Target: an in-plane stress of -0.35 GPa for CsSnI2Br (P4/mmm), within 0.07 GPa. Setting varied: biaxial strain in the (001) plane. Method: r2SCAN in VASP. Keep in mind that the calculations are available at -1.5, -0.75, +0.75 and +1.5 % and at no other settings.

Run 1 is at -1.5 % and yields -0.76 GPa. The current value is too low, and more stretching needs more tensile stress. This points to -0.75 % as the next setting. The run gives -0.36 GPa. That result is close enough to the target, and the search ends.